Finding the strain along [001] under uniaxial stress at which CdSe (rock salt) reaches a given volume per atom

I looked for the strain along [001] under uniaxial stress at which the volume per atom of CdSe (rock salt) comes to 22.115 Å³, within 0.020 Å³, using PBEsol in GPAW. Runs are possible only at -1.5, -0.75, 0, +0.75 and +1.5 %.

Starting at 0 % gives 22.194 Å³.

The value so far is too high. Since stretching a crystal usually gives it more volume, the next run was -0.75 %, which gave 22.119 Å³.

The result is within the tolerance. The search is finished after two runs.